Calculations with MACE-MPA-0+D3(BJ), run in MACE 0.3.16, can tell us at which biaxial strain in the (0001) plane the mean nearest-neighbour distance of Zn2TeS (R3m) comes to 2.4185 Å, within a tolerance of 0.0010 Å. It helps to keep in mind that the calculations cover just 0, +0.75, +1.5 and +2.25 %, and nothing beyond these settings.

The first run, at 0 %, gives 2.4038 Å.
With the current result too low, physics offers a clear hint: stretching a crystal usually moves its atoms apart. Following that hint, the search moves to +0.75 %, which gives 2.4109 Å.
If the result changed in a straight line, the target would lie at about +1.55 %. The run at +1.5 %, the nearest available setting, gives 2.4181 Å.
This is close enough to the target of 2.4185 Å, so the search stops after three runs.